Here are 12 films that contain germanium. We want one whose ionisation energy comes to 7.0 eV, within 0.1 eV. Candidates are calculated one after another with PBE in Quantum ESPRESSO. The following table shows the band gap of each candidate. These values come from earlier calculations.

```
candidate,crystal structure,film,band gap (eV)
HfGeN2O(010),Cc,12.5 Å,1.7
SrMoGeO6(11-20),P312,10.3 Å,2.2
ZrGeO4(010),P2_1/m,5.6 Å,3.4
Si2GeSnC2(010),Cm,3.5 Å,1.3
SiGeN2O(010),Cc,8.5 Å,2.3
Ge2SnPb(11-20),P3m1,4.5 Å,0.4
CdGeN2(11-20),R3m,5.0 Å,0.4
GeSnN2(010),Ima2,11.7 Å,0.7
In2Ge2O7(110),C2/m,5.3 Å,1.6
Ge2SiN4(010),P2_1/m,7.6 Å,0.9
ZnGeP2(110),I-42d,7.8 Å,0.7
Ge2Sb2Te5(010),Cm,12.2 Å,0.5
```

Earlier results for films that contain germanium show a pattern. Those with a larger band gap mostly have a higher ionisation energy. That helps steer the search.

First up is Si2GeSnC2(010), with a result of 5.0 eV. This is below the target. A candidate with a larger band gap should help, and SiGeN2O(010) has one, at 2.3 eV. Its result is 6.6 eV. That is too low, so the next candidate should have a larger band gap. The choice is ZrGeO4(010), whose band gap is 3.4 eV. It gives 7.0 eV. The result falls within the tolerance. This is the crystal the search set out to find.